# Search over pressure for a target band gap in CaHfAl2O6 (R32)

This section determines the pressure that gives CaHfAl2O6 (R32) a band gap of 3.981 eV, within 0.008 eV, from PBE calculations in Quantum ESPRESSO. The available settings are limited to 0, 2.5, 5, 7.5 and 10 GPa.

At 10 GPa, the first calculation yields 4.104 eV. Because the first run already sits at the end of the available range and its result is too high, the search continues on the one remaining side with 7.5 GPa, which yields 4.066 eV.

A linear estimate from the last two runs places the target near 1.9 GPa. We run the closest available setting, 2.5 GPa, and obtain 3.983 eV. This satisfies the tolerance, and the search concludes.